**Selecting from crystals of space group Im-3 by formation energy**

Using VASP with PBE+U, we calculate the formation energy of 9 crystals of space group Im-3, one at a time, until one reaches -1.957 eV/atom within 0.070 eV/atom.

Each candidate's mean atomic mass is already available, as shown below.

```
candidate    mean atomic mass (u)
InCo7O12                    35.97
EuAu4Sb12                  141.23
Ni3Sn4PbO12                 52.51
NaV3Mn4O12                  29.38
GdIr4Sn12                  138.27
NaMn7O12                    29.98
CaCo3Sn4O12                 44.19
TbCo4Ni3O12                 38.14
YMn4Cu3O12                  34.56
```

We are guided by a trend from earlier results for crystals of space group Im-3: a higher mean atomic mass mostly comes with a higher formation energy.

1. The first candidate is NaV3Mn4O12, with a formation energy of -2.083 eV/atom.
2. The result is below the target. Next is InCo7O12, with a higher mean atomic mass of 35.97 u, giving -1.261 eV/atom.
3. The result is above the target. Next is NaMn7O12, with a lower mean atomic mass of 29.98 u, giving -1.954 eV/atom.

This crystal is the one we were looking for, and the search ends here after three runs.